Screening crystals of space group R-3m for a target band gap

Here is how I searched 8 crystals of space group R-3m for a band gap of 5.692 eV, within 0.100 eV. The runs used optB88-vdW in SIESTA, one candidate at a time. The structures were relaxed first, with r2SCAN. These calculations used them as they were.

The table lists the mean atomic mass of each candidate. These values were known beforehand.

```
candidate   mean atomic mass (u)
MnTl4SnF12                  67.7
Cu6Pt                       82.3
CdSn2As2                    99.9
Sr3P2O8                     34.8
Sc4Zn2CuIr                  70.8
Sr3V2O8                     37.9
Lu4Zn2CuIr                 135.8
Zn2GaIn3O8                  48.1
```

The choice follows a trend seen for crystals of space group R-3m: where the mean atomic mass is higher, the band gap is mostly smaller.

I started with Cu6Pt, which gave 0.000 eV.

That is too low, so I picked a crystal with a lower mean atomic mass: Sr3P2O8, at 34.8 u. It gave 5.719 eV.

That matches 5.692 eV within the tolerance. This is the one. It took two runs.